### Finding a target elastic constant C44 among crystals that contain boron

This search goes through 15 crystals that contain boron until one reaches an elastic constant C44 of 37.40 GPa within 7.00 GPa. Calculations use PET-MAD-S 1.6 in UPET, one candidate at a time.

Known values of formation energy from earlier calculations are collected here for all candidates.

| candidate | structure | formation energy (eV/atom) |
|---|---|---|
| LuB2C2 | P4/mbm | −0.5392 |
| GaBBi2 | P3m1 | 0.5100 |
| B6P5N | P31m | −0.4306 |
| YB2C2 | P4/mbm | −0.5907 |
| B4PN3 | P-43m | −0.6058 |
| BP | wurtzite | −0.4752 |
| AlB2AsP2 | P3m1 | −0.2534 |
| Nb2BP | P6_3/mmc | −0.9688 |
| Sc2BN3 | I4/mmm | −0.9776 |
| Ga5BAs2N4 | P3m1 | −0.3436 |
| WMoSiB | P3m1 | −0.1408 |
| TiNbB2 | P4/mmm | −0.5347 |
| Ga4BSb3As2 | R3m | −0.1354 |
| HfB2 | P6/mmm | −1.0823 |
| InBP2 | P3m1 | 0.0619 |

For crystals that contain boron, earlier results link a higher formation energy to a lower elastic constant C44 in most cases. This trend guides which candidate is tried next.

1. For HfB2, the first candidate, the calculated elastic constant C44 is 222.86 GPa.
2. Since the value is too high, we choose Ga4BSb3As2, whose formation energy is higher at −0.1354 eV/atom. The result is 35.48 GPa.

This is the crystal the search was looking for.